A screen of crystals that contain carbon by Young's modulus

Which of 10 crystals that contain carbon has a Young's modulus of 408 GPa, within 8 GPa? The Young's modulus is calculated for one candidate at a time. The calculations use PET-OMAD-S in UPET.

Earlier calculations give the formation energy of each candidate. The table lists them.

| candidate | formation energy (eV/atom) |
|---|---|
| ZrSi3C4 (Amm2) | -0.012 |
| Hf3TiC4 (Pmmm) | -0.953 |
| HfTa3C4 (I4/mmm) | -0.797 |
| Rh2W2C (R-3m) | -0.090 |
| Ta2NbW2C5 (C2/m) | -0.328 |
| Si3Ge4Sn2C (Imm2) | 0.256 |
| HfTaC2 (P-6m2) | -0.729 |
| TiMoC (I-4m2) | -0.441 |
| HfTaWC3 (P3m1) | -0.561 |
| Ti2NbCN2 (P3m1) | -1.471 |

For crystals that contain carbon, earlier results link two properties. When the formation energy is higher, the Young's modulus is mostly lower. The search follows this trend.

The first calculation is for TiMoC. It gives a Young's modulus of 212 GPa. This lies below the target. A lower formation energy should help. Ti2NbCN2 is taken next, with a formation energy of -1.471 eV/atom. The result is 402 GPa. This crystal meets the target of 408 GPa. The search is complete.